The mean nearest-neighbour distance of SrHgPBr (Pmm2) should reach 2.7965 Å within 0.0005 Å. The strain along [001] under uniaxial stress is varied to find the point. Method: PBE, program: the unnamed code. The choice is limited to -2, -1, 0, +1 and +2 %. Runs at other settings are not possible.

Run 1, at 0 %: 2.8012 Å. The result is too high. From physics, stretching a crystal usually moves its atoms apart. That points to −2 % as the next setting. −2 % gives 2.7967 Å. This is within the tolerance. The search ends here.